Crystals that contain cadmium: selection by band gap

The search covers 15 crystals that contain cadmium, with the goal of a band gap of 0.42 eV to within 0.07 eV. Candidates are calculated one by one with r2SCAN as implemented in the unnamed code. Structural relaxation was done separately, with PBE, before the properties were calculated.

Before the search, the mean atomic mass of all candidates is known. The values are given below.

```
candidate	structure	mean atomic mass (u)
CaCdCoAs2	I-4m2	72.25
Zn2In2CdO6	R3m	51.71
Li2Mn3CdO8	R-3m	29.94
Mg2ZnCdO4	Amm2	36.30
CdPbSeS	R3m	107.66
CaZn4CdO6	Cm	42.50
ZnCdCu2F8	Cccm	38.07
MgZnCdO3	P3m1	41.68
CdNi3Ge4O8	Pm	44.19
BaCaCd4Sb4	P2/m	111.41
Cd3Ni3Au2	Pmmm	113.41
ScCd2SbO6	Fm-3m	48.75
Mg3Zn4CdO8	Pm	35.93
Cd3Hg3Te5S	Pmmm	134.09
CdS	wurtzite	72.23
```

Earlier results for crystals that contain cadmium indicate that the mean atomic mass and the band gap mostly move in opposite directions. Candidates with a higher mean atomic mass are therefore expected to have a smaller band gap. The search begins with CdNi3Ge4O8, and the calculation gives 0.00 eV. Since the result is below the target, a crystal with a lower mean atomic mass is chosen next. This is Li2Mn3CdO8, whose mean atomic mass is 29.94 u, and its result is 1.73 eV. A straight line fitted to the previous two results reaches the target at a mean atomic mass of about 40.73 u. Of those not yet calculated, MgZnCdO3 (41.68 u) comes nearest and yields 1.57 eV. Because the last result is too high, the search moves to a crystal with a higher mean atomic mass, namely CaZn4CdO6 (42.50 u). The result is 1.26 eV. The search ended without a match. Judging from the results so far and the rule that guided the search, the sought crystal should have a mean atomic mass between 42.50 u and 44.19 u, but none of the untried candidates falls in that range. The closest result, 0.00 eV, belonged to CdNi3Ge4O8.